In this example, the question is which of 10 crystals of space group Cm that contain selenium has a density of 5.66 g/cm³, within 0.08 g/cm³. We calculate the density for one candidate at a time, using PBE+D3 in SIESTA. The mean atomic mass of each candidate is already known, as listed in the table below.

| candidate | mean atomic mass (u) |
|---|---|
| Sn4Se3S5 | 72.7 |
| Zn3Cd4Te6Se | 106.5 |
| In3Sb3Te4SeS4 | 95.2 |
| MgZnSe2 | 61.9 |
| Cd4Hg3Te6Se | 135.4 |
| MgZn3Se4 | 67.0 |
| Mg3Cd4Te6Se | 97.7 |
| In3Sb3SeS8 | 69.7 |
| Sb4SeS5 | 72.6 |
| Bi2Sb2Te4SeS | 128.3 |

What do earlier results for crystals of space group Cm that contain selenium tell us? Mostly, a higher mean atomic mass goes together with a higher density, and we will let this guide the choice.

As a first try, Sn4Se3S5 gives 4.89 g/cm³. Because the result is too low, we choose In3Sb3Te4SeS4, whose mean atomic mass of 95.2 u is higher. Its result is 5.66 g/cm³. This crystal matches the target, which ends the search after two runs.